Worked example: choosing among crystals of three elements by elastic constant C44

Which of 8 crystals of three elements has an elastic constant C44 of 59 GPa, to within 8 GPa? We calculate the elastic constant C44 for one candidate at a time, using PET-OMat-S in UPET 0.3.1. The volume per atom of every candidate is already known from earlier calculations, and the values are collected in the following table.

| candidate | structure | volume per atom (Å³) |
|---|---|---|
| MgHgS2 | P3m1 | 24.972 |
| InFe2Rh3 | P-3m1 | 14.753 |
| Mg2AgGe | F-43m | 19.488 |
| In5Sb3As2 | R3m | 33.735 |
| B2PN | P-4m2 | 8.771 |
| Cr6GaPb | Pm-3 | 13.330 |
| GaAlN2 | P4/mmm | 9.097 |
| Al2NiCu | R3m | 13.367 |

For crystals of three elements, earlier results indicate that volume per atom and elastic constant C44 mostly run against each other. A larger volume per atom tends to mean a smaller value of elastic constant C44, and we let this steer the search.

The search opens with MgHgS2, whose elastic constant C44 is 17 GPa.

This is too low, so we turn to a crystal with a smaller volume per atom: Mg2AgGe, whose volume per atom is 19.488 Å³. It gives 15 GPa.

With Mg2AgGe the value moved the wrong way, which shows that the volume per atom is not the only thing that matters. We carry on. Since the result is too low, we choose InFe2Rh3, whose volume per atom of 14.753 Å³ is smaller. The calculation gives 58 GPa.

This crystal is therefore the one we were looking for.